Using r2SCAN in VASP 6.6.1, we determine the biaxial strain in the (001) plane at which Si3Ge2Sn (Imm2) attains a density of 4.171 g/cm³, to within 0.010 g/cm³. We compute this quantity only at -2.4, -1.2, 0, +1.2 and +2.4 %.

At +1.2 %, the calculation yields 4.107 g/cm³. Because stretching a crystal usually lowers its density and the present value is too low, we choose −1.2 % as the next setting. It gives 4.232 g/cm³. The straight line through the two most recent points crosses the target at roughly 0.0 %. Running at 0 %, as close as the settings allow, gives 4.168 g/cm³. The result meets the tolerance, and no further runs are needed.